Search over share of Ba replaced by Sr for a wanted lattice parameter a of Ba3Si6N2O12 (P-3)

It was to be found at which share of Ba replaced by Sr the lattice parameter a of Ba3Si6N2O12 (P-3) comes to 7.4785 Å, within 0.0060 Å. For this, calculations were run with PBEsol in VASP. Calculations are restricted to the settings 0, 33.3, 66.7 and 100 %, and no others can be run.

The search was started at 66.7 %, where 7.4553 Å was obtained. Too low a value was obtained, and one run does not show which way to go. A second run at 100 % gave 7.3888 Å. Going in the other direction, a run at 33.3 % was made, giving 7.4822 Å. The tolerance is met by this value, so the search was concluded.